At which share of Ni replaced by Fe does the density of states near the Fermi level of ZnNi (P4/mmm) come to 0.36 states/eV per atom, within 0.02 states/eV per atom? This is determined by calculations with PBEsol in VASP. The search is confined to 0, 6.25, 12.5 and 25 %, since runs are possible at these settings only.

The first run, at 6.25 %, gives 0.44 states/eV per atom. Above target. A run at 25 % is added to determine the direction and returns 0.71 states/eV per atom. A straight line through the last two runs reaches the target at about 0.7 %. The nearest available setting, 0 %, gives 0.36 states/eV per atom. The search ends here, since the result is close enough to the target. Total: three runs.